### Finding a crystal with the wanted elastic constant C44 among crystals of two elements

Among 16 crystals of two elements, I wanted one with an elastic constant C44 of 106 GPa, to within 4 GPa. The elastic constant C44 was calculated with PET-OMat-S in UPET for one candidate at a time.

The volume per atom of each candidate is already known from earlier calculations, and I list it in the table below.

```
candidate           volume per atom (Å³)
Co3Cu (R-3m)                        11.1
FeRh (CsCl type)                    13.5
SnC (wurtzite)                      16.4
GeC (R-3m)                          12.6
NbCo (CsCl type)                    14.8
AgSe3 (Im-3m)                       21.5
Hf2Pd (I4/mmm)                      19.6
Si3Sb4 (P-43m)                      28.6
Ni3Sn (Cu3Au type)                  12.9
AlMo3 (Cu3Au type)                  15.5
ZnCo (P6/mmm)                       14.5
MnAl (P4/mmm)                       13.3
MnAl3 (Cu3Au type)                  14.5
Al3Co4 (I4/mmm)                     12.2
Zr3N2 (R3m)                         14.7
Al2Re (P6_3/mmc)                    16.6
```

For crystals of two elements, earlier results point to a pattern: a larger volume per atom usually comes with a lower elastic constant C44. That is what I went by here. The search starts at SnC, whose elastic constant C44 is 79 GPa. Since the result is below the target, I picked MnAl, with a smaller volume per atom of 13.3 Å³. Its result is 119 GPa. Too high. I moved to Zr3N2, whose volume per atom is larger at 14.7 Å³, and got 33 GPa. By a straight line through the two latest results, the target lies near a volume per atom of 13.5 Å³. So next is FeRh, at 13.5 Å³: 108 GPa. That matches the target of 106 GPa within the tolerance, so this crystal is the one, found after four runs.